# Target mean nearest-neighbour distance for K2Te (antifluorite): search over biaxial strain in the (001) plane

The biaxial strain in the (001) plane is sought at which K2Te (antifluorite) has a mean nearest-neighbour distance of 3.5273 Å, to within 0.0030 Å. The mean nearest-neighbour distance is calculated with PBEsol using Quantum ESPRESSO 7.5. Runs can be performed at -2, -1, 0, +1 and +2 %, and at no other setting.

The search starts at 0 %, with a result of 3.4984 Å. It is known that stretching a crystal usually moves its atoms apart. As the value was too low, the search moved to +1 %, and the result was 3.5124 Å.

The linear estimate from the last two runs is about +2.1 %. The run is made at +2 %, the nearest available setting, and gives 3.5277 Å. The result agrees with the target of 3.5273 Å within the tolerance, so no further runs were made.